For TiNb3N4 (R-3m), where does the volume per atom hit 10.30 Å³, to within 0.01 Å³, as we vary the pressure? We find out with PBE in VASP 6.6.1. We're limited here, because the only settings available for a run are 0, 1.5, 3 and 6 GPa.

We start at 0 GPa, which gives 10.50 Å³. The value so far is too high, and since pressure lowers the volume per atom, the next setting to try is 1.5 GPa, which gives 10.44 Å³.

The linear estimate from the last two runs is about 5.0 GPa. We take 6 GPa, as close as we can get, which gives 10.30 Å³. That is close enough, and with three runs made the search is finished.